## A target density among crystals of space group Pm

Which of 9 crystals of space group Pm has a density of 8.51 g/cm³, within 0.20 g/cm³? I calculate the density with PET-OMat-S in UPET, one candidate at a time.

The following list shows the mean atomic mass of all candidates, which is available before the search begins.

\begin{tabular}{lr}
\hline
candidate & mean atomic mass (u) \\
\hline
Zn3CdTe3S & 90 \\
Zn3CdSe2S2 & 66 \\
Ru3W3P2 & 115 \\
MgScGaSnN4 & 39 \\
GaIn3Sb4 & 113 \\
YAl2BN4 & 26 \\
Si5Ge4Pb3C4 & 69 \\
CoNi2RuGe4 & 71 \\
Ni4Pd3Si & 73 \\
\hline
\end{tabular}

For crystals of space group Pm, earlier results suggest that the density is mostly higher where the mean atomic mass is higher. I let this guide the search.

I begin the search with MgScGaSnN4 and obtain a density of 4.73 g/cm³. To bring the value up, I go to a crystal with a higher mean atomic mass: Ni4Pd3Si (73 u). It gives 9.57 g/cm³. From the last two results, a straight line suggests a mean atomic mass near 66 u. I take Zn3CdSe2S2, the nearest of those left at 66 u, and obtain 4.72 g/cm³. If I draw a straight line through the last two results, the target falls at a mean atomic mass of about 71 u. The closest remaining candidate is CoNi2RuGe4, at 71 u, and it yields 8.46 g/cm³. So this is the crystal the search was after, and I stop here.